# Screening of crystals that contain carbon for a chosen elastic constant C11

Among 13 crystals that contain carbon, one with an elastic constant C11 of 402.41 GPa is sought. The tolerance is 10.00 GPa. Calculations use PET-OMAD-S in UPET 0.3.1 and cover one candidate per run. The formation energy of each candidate is known from earlier calculations. The values are listed below.

```json
[
  {"candidate": "SnPb2C", "structure": "P3m1", "formation energy (eV/atom)": 0.8002},
  {"candidate": "HfSiC2", "structure": "R3m", "formation energy (eV/atom)": 0.0018},
  {"candidate": "LaB2C2", "structure": "P4/mbm", "formation energy (eV/atom)": -0.3471},
  {"candidate": "Si7SnC8", "structure": "P3m1", "formation energy (eV/atom)": -0.0662},
  {"candidate": "NbSiC2", "structure": "R3m", "formation energy (eV/atom)": 0.1060},
  {"candidate": "TiAlC2", "structure": "P4/mmm", "formation energy (eV/atom)": -0.1182},
  {"candidate": "Al4SiC2", "structure": "R-3m", "formation energy (eV/atom)": 0.0244},
  {"candidate": "Si2GeSnC2", "structure": "I-4m2", "formation energy (eV/atom)": 0.4005},
  {"candidate": "Hf2AsC", "structure": "R-3m", "formation energy (eV/atom)": -0.9936},
  {"candidate": "ZrMoCN", "structure": "R3m", "formation energy (eV/atom)": -0.8455},
  {"candidate": "Nb2VCN2", "structure": "I4mm", "formation energy (eV/atom)": -0.9691},
  {"candidate": "TiNbCN", "structure": "P4/mmm", "formation energy (eV/atom)": -1.1841},
  {"candidate": "GeSn4C5", "structure": "R3m", "formation energy (eV/atom)": 0.8693}
]
```

Among crystals that contain carbon, a higher formation energy mostly goes with a lower elastic constant C11. Earlier results show this. The search uses it as a guide. First, ZrMoCN is tried. Its elastic constant C11 is 447.65 GPa. The value lies above the target. So the next candidate should have a higher formation energy. LaB2C2 is chosen, at −0.3471 eV/atom. Its result is 399.84 GPa. This is the crystal looked for. The search concludes.